**Finding the biaxial strain in the (001) plane that gives Si2GeO6 (C2) a target band gap**

Target: a band gap of 4.734 eV for Si2GeO6 (C2), within 0.008 eV. Setting varied: biaxial strain in the (001) plane. Each run is calculated with PBEsol in ABINIT 10.8.3. The set of permitted settings is limited to -2.4, -1.2, 0, +1.2 and +2.4 %.

Starting at −2.4 %, the run returns 4.806 eV. With the first run at an end of the range and its value too high, only one direction is left to explore. The workflow continues with −1.2 %: 4.772 eV. From the last two runs, a linear estimate places the target at about +0.1 %. At 0 %, the nearest setting available, the result is 4.734 eV. The target of 4.734 eV is met within the tolerance after three runs.

The complete sequence of runs, as performed, is given in the table that follows.

| strain (%) | band gap (eV) |
|---|---|
| −2.4 | 4.806 |
| −1.2 | 4.772 |
| 0 | 4.734 |